Calculations with PBEsol in VASP were used to find the strain along [010] under uniaxial stress at which Si5GeN8 (Pm) has a transverse strain of -0.232 %, within 0.050 %. No setting other than -2.4, -1.2, +1.2 and +2.4 % is accessible to the calculations.

The starting point was -2.4 %, which gave 0.457 %.

So far the result is too high. It is known that a crystal that is stretched in one direction usually shrinks across it. The search therefore moves to +1.2 %. There the value is -0.232 %. This lies within the tolerance of the target value. No further runs are needed.